### Matching a wanted bulk modulus among crystals that contain potassium

The search covers 13 crystals that contain potassium. The goal is a bulk modulus of 29 GPa, within 7 GPa. One by one, candidates get a MACE-MPA-0 calculation in MACE 0.3.16. Earlier calculations give the mean nearest-neighbour distance of each candidate. The table lists them.

<table>
<tr><th>candidate</th><th>mean nearest-neighbour distance (Å)</th></tr>
<tr><td>KMg9Co2 (P6/mmm)</td><td>2.76</td></tr>
<tr><td>KGaO2 (R-3m)</td><td>2.22</td></tr>
<tr><td>KLaTi2O6 (Fm-3m)</td><td>2.12</td></tr>
<tr><td>KLaHf2O6 (P4/mmm)</td><td>2.22</td></tr>
<tr><td>K2NbVO6 (Fm-3m)</td><td>2.11</td></tr>
<tr><td>KNa2AuO (P4/mmm)</td><td>2.60</td></tr>
<tr><td>KLaTi2O6 (P4/mmm)</td><td>2.12</td></tr>
<tr><td>K2MnPI (Ima2)</td><td>2.87</td></tr>
<tr><td>KScSn2O6 (Amm2)</td><td>2.11</td></tr>
<tr><td>K4ZnCd3O6 (P1)</td><td>2.28</td></tr>
<tr><td>K4TeSe (R-3m)</td><td>3.39</td></tr>
<tr><td>KLaZr2O6 (P4/mmm)</td><td>2.25</td></tr>
<tr><td>K2TaSbO6 (Fm-3m)</td><td>2.18</td></tr>
</table>

Earlier results for crystals that contain potassium show a pattern. Those with a larger mean nearest-neighbour distance mostly have a lower bulk modulus. This guides the choice of the next candidate. First up is KLaHf2O6, with a bulk modulus of 172 GPa. Too high. KMg9Co2 has a larger mean nearest-neighbour distance, namely 2.76 Å, so it comes next. It gives 24 GPa. That matches the target of 29 GPa. The search ends here, after two runs.